The task is to find, among 9 crystals of space group I-42m, a crystal with a formation energy of -1.1570 eV/atom, within 0.0200 eV/atom. The formation energy is computed for one candidate after another, using r2SCAN+D4 in the unnamed plane-wave code.

Earlier calculations give the volume per atom of each candidate. The table below lists these values.

```
candidate,volume per atom (Å³)
KAg2AsO4,15.06
Zn2AlAgS4,20.14
Zn2AlCuTe4,27.62
Be2GaCuS4,16.24
Zn3CdSe4,23.28
Zn2AlAgO4,12.00
ZnCd3Se4,24.31
Zn2GaAgS4,20.25
Be2InCuS4,17.42
```

Earlier results give us a guide for crystals of space group I-42m. The volume per atom and the formation energy mostly rise together in them. So a larger volume per atom points to a higher formation energy.

1. The search begins with Zn2GaAgS4, which gives -0.8565 eV/atom.
2. Too high. Next comes Be2GaCuS4, with a smaller volume per atom of 16.24 Å³. It yields -1.0147 eV/atom.
3. A straight line through the last two results puts the target at a volume per atom of about 12.63 Å³. Of the remaining crystals, Zn2AlAgO4 comes nearest, with 12.00 Å³. It gives -1.8482 eV/atom.
4. The linear estimate gives a volume per atom of 15.52 Å³. The best match left is KAg2AsO4, at 15.06 Å³. The calculation gives -1.1675 eV/atom.

The value matches the target within the tolerance. This crystal is the one sought, found after four runs.